HgSe (zinc blende): choosing the share of Hg replaced by Cd to reach a target volume per atom

This section describes a search: at which share of Hg replaced by Cd does the volume per atom of HgSe (zinc blende) come to 30.62 Å³, within 0.05 Å³? The calculations were done with PET-OMat-S, using UPET. Only the settings 0, 25, 50, 75 and 100 % can be computed, and the search is restricted to these values.

A first run at 50 % yields 30.37 Å³. The result lies below the target, but a single run says nothing about the direction. A second run at 25 % gives 30.60 Å³. Since this is within the tolerance, we stop here.